# Volume per atom of MoSe2 (P6_3/mmc) as a function of strain along [11-20] under uniaxial stress

This experiment determines, with LDA in CP2K 2026.2, the strain along [11-20] under uniaxial stress at which MoSe2 (P6_3/mmc) has a volume per atom within 0.020 Å³ of 19.516 Å³. The available settings are limited to -1.5, -0.75, 0, +0.75 and +1.5 %, and each run uses one of these.

Run 1, at 0 %, gives 19.680 Å³.

The current result is too high. It is known that stretching a crystal usually gives it more volume, so the search moves to -0.75 %, where the value is 19.595 Å³.

Drawing a straight line through the two latest results puts the target near -1.45 %, so the next run is at -1.5 %. It gives 19.508 Å³.

The value is within the tolerance, which ends the search after three runs.